**Search over biaxial strain in its plane for the film height of BiSbTe3 (single layer)**

BiSbTe3 (single layer): the biaxial strain in its plane that gives a film height of 7.307 Å within 0.020 Å is sought. Each run uses PBEsol in GPAW. We can compute at -3, -1.5, 0, +1.5 and +3 %, and at no setting in between.

The first calculation, at +3 %, returns 7.192 Å. Starting at an end of the range gave a value that was too low. That leaves settings on one side only. The next run uses 0 % and gives 7.424 Å.

A straight line through the last two runs reaches the target near +1.5 %. Nearest available setting +1.5 % gives 7.308 Å. This result is close enough to 7.307 Å, and the search ends.